I looked for the strain along [010] under uniaxial stress at which the density of TaW3Mo2 (Cm) hits 16.31 g/cm³ (tolerance 0.01 g/cm³), using PBEsol in VASP 6.6.1. Runs are only available at -3, -2, -1 and 0 %.

Starting at 0 %: 16.13 g/cm³. The value is too low, and since stretching a crystal usually lowers its density, the next run uses -1 %. It gives 16.19 g/cm³. A straight line through the last two runs reaches the target at about -3.0 %. The nearest available setting is -3 %, which gives 16.31 g/cm³. That is within the tolerance, so the search stops here.